Search among crystals that contain zinc for a set band gap

The aim is to find which of 11 crystals that contain zinc has a band gap of 3.74 eV, to within 0.10 eV. The band gap is calculated for one candidate at a time with AM05 in SIESTA. Known values of mean atomic mass for the candidates are as follows.

```json
[
  {"candidate": "ZnCO3 (R-3c)", "mean atomic mass (u)": 25.08},
  {"candidate": "ZnCd3Se4 (P-43m)", "mean atomic mass (u)": 89.81},
  {"candidate": "Zn4Te2SeS (Pm)", "mean atomic mass (u)": 78.47},
  {"candidate": "CaZnTe2 (P-31m)", "mean atomic mass (u)": 90.16},
  {"candidate": "Zn6Se5S (P3m1)", "mean atomic mass (u)": 68.27},
  {"candidate": "ZnCd2SeS2 (P3m1)", "mean atomic mass (u)": 72.22},
  {"candidate": "MgZn3O4 (I-42m)", "mean atomic mass (u)": 35.56},
  {"candidate": "ZnCdTe2 (R3m)", "mean atomic mass (u)": 108.25},
  {"candidate": "Ca3ZnF8 (Cmmm)", "mean atomic mass (u)": 28.13},
  {"candidate": "ZnCdF4 (Cmmm)", "mean atomic mass (u)": 42.30},
  {"candidate": "Y2Zn17 (R-3m)", "mean atomic mass (u)": 67.86}
]
```

Candidates are picked using a trend seen in earlier results for crystals that contain zinc, where a higher mean atomic mass mostly goes with a smaller band gap. Y2Zn17 is tried first and gives 0.00 eV. The result falls short of the target, so a crystal with a lower mean atomic mass is needed. ZnCO3, with 25.08 u, gives 3.75 eV. The search is complete after two runs, as this is the crystal sought.